The task is to set the share of Sn replaced by Ti so that the formation energy of SnO2 (Pa-3) is -2.32 eV/atom, give or take 0.06 eV/atom. We use MACE-MPA-0 calculations in MACE. Only the following settings are possible for the runs: 0, 25, 50, 75 and 100 %.

At 25 %, the first run gives -2.04 eV/atom. This is too high. One run does not show which way to go. So we make a second run at 50 %. It gives -2.35 eV/atom. That is close enough to the target of -2.32 eV/atom. The search stops here. By interpolation between the runs, the exact target of -2.32 eV/atom lies at about 47.6 %.